# Search over biaxial strain in the (001) plane for the wanted mean nearest-neighbour distance of Re2MoO9 (P4/mmm)

For Re2MoO9 (P4/mmm), we are looking for the biaxial strain in the (001) plane that gives a mean nearest-neighbour distance of 1.886 Å within 0.002 Å. Each run is a PET-MAD-S 1.6 calculation in UPET. Runs are only possible at -1.2, 0, +1.2 and +2.4 %.

We started at 0 % and got 1.863 Å. Our current value is too low, and stretching a crystal usually moves its atoms apart. That tells us which side to search, so the next setting was +1.2 %, giving 1.875 Å. Following a straight line through the last two runs, the target should be near +2.3 %. At +2.4 %, the nearest setting available, we get 1.887 Å. This meets the target of 1.886 Å within the tolerance, and the search is finished.